Among 16 crystals that contain tantalum, one is sought whose Drude plasma energy equals 5.863 eV to within 0.200 eV. Calculations with PBEsol in the unnamed plane-wave code are made for a single candidate at a time. The Fermi velocity of each candidate is known from earlier calculations and is listed below.

```
candidate	structure	mean Fermi velocity (×10⁵ m/s)
Ta3W	Fm-3m	6.41
TaVGe	P3m1	3.12
TiTaW2	P4mm	4.41
TaWSiC	Pmm2	4.13
Ta2Nb	CdI2 type	3.91
TaNbW2	P4/mmm	7.07
TaCuRhRu	P4mm	3.84
TaAlWMo	F-43m	3.62
TaRhW2	P4/mmm	4.11
TaSiC2	R-3m	6.71
TaSiN2	P3m1	2.08
TaW3	Cu3Au type	3.55
TiTaGe2	P4mm	5.25
TaNbB2	P-6m2	4.76
TiTaMo2	Heusler	5.03
TaW2Mo	P4mm	7.52
```

In earlier work on crystals that contain tantalum, those with a higher Fermi velocity were mostly found to have a higher Drude plasma energy. Candidates are picked with this in mind.

1. The first candidate is TaCuRhRu, whose Drude plasma energy comes out at 3.890 eV.
2. Since the result is below the target, TiTaGe2 is chosen next for its higher Fermi velocity of 5.25 ×10⁵ m/s. Its result is 5.389 eV.
3. With the value below the target, a candidate with a higher Fermi velocity is needed, and TaSiC2 (6.71 ×10⁵ m/s) gives 5.819 eV.

This is the crystal that was sought, and the search ends here.